### A screen of films with (110) faces for a chosen net spin moment per atom

Which of 8 films with (110) faces has a net spin moment per atom of 0.37 μB, within 0.09 μB? The net spin moment per atom is calculated for one candidate at a time with r2SCAN+rVV10 in the unnamed plane-wave code. Relaxation of the crystal structures had been carried out earlier, with PBE.

As a starting point, the table below gives the density of states near the Fermi level of each candidate, taken from earlier calculations.

| candidate | crystal structure | film | DOS within 0.2 eV of the Fermi level (states/eV per atom) |
|---|---|---|---|
| MnCo2Ni(110) | Pmm2 | 8.2 Å | 0.794 |
| Co2PdPt(110) | Pmmm | 8.7 Å | 0.896 |
| MnFeNi(110) | I4mm | 6.9 Å | 0.666 |
| TiZn2Ni2Au(110) | P4mm | 8.4 Å | 0.577 |
| Fe4Ni(110) | I4/m | 13.5 Å | 0.760 |
| Al2CoRh(110) | P4/mmm | 6.2 Å | 0.355 |
| ScTaCo2(110) | P4/mmm | 10.9 Å | 0.587 |
| Co(110) | fcc | 3.7 Å | 1.098 |

Earlier results for films with (110) faces show a tendency for the net spin moment per atom to be larger when the density of states near the Fermi level is higher. This is used to guide the selection. The search begins with Al2CoRh(110). Its net spin moment per atom is 0.17 μB. Since the result is too low, the next candidate should have a higher density of states near the Fermi level. We choose TiZn2Ni2Au(110), with 0.577 states/eV per atom, and obtain 0.05 μB. The calculation for TiZn2Ni2Au(110) does not follow the rule of thumb, since the result moves away from the target. Other factors besides the density of states near the Fermi level matter, so we continue. Since the result is too low, the next candidate should have a higher density of states near the Fermi level. We choose MnFeNi(110), with 0.666 states/eV per atom, and obtain 2.45 μB. A straight line through the last two results puts the target at a density of states near the Fermi level of about 0.589 states/eV per atom. Of the crystals left, ScTaCo2(110) comes nearest, with 0.587 states/eV per atom, and gives 0.33 μB. With this result, the crystal sought has been found, after four runs in total.